For TiTaSn2O6 (Pmm2), we are looking for the biaxial strain in the (001) plane that gives a density of 7.07 g/cm³ within 0.01 g/cm³. Each run is a SevenNet-l3i5 calculation in SevenNet. Runs are only possible at -1, 0, +1 and +2 %.

At 0 %, the starting point, the result is 7.01 g/cm³. So far the result is too low. Since stretching a crystal usually lowers its density, we moved to −1 % next, and that gave 7.07 g/cm³. This is close enough to the target of 7.07 g/cm³, and we stop after two runs.